Which pressure gives WP (Pnma) a lattice parameter a of 5.7397 Å, to a tolerance of 0.0050 Å? Runs with PET-MAD-S 1.6 in UPET 0.3.1 settle the question. The settings open to calculation are restricted to 0, 3, 6 and 12 GPa.

A first run at 12 GPa gives 5.6442 Å. Given that pressure usually shortens the lattice parameters, a value that is too low points towards 6 GPa. The run at that setting gives 5.6894 Å. Linear estimation from the last two runs suggests -0.7 GPa. Taking the nearest available setting, 0 GPa, one obtains 5.7427 Å. This falls within the tolerance of the target, so the search ends.

The complete sequence of runs is tabulated below.

| pressure (GPa) | a (Å) |
|---|---|
| 12 | 5.6442 |
| 6 | 5.6894 |
| 0 | 5.7427 |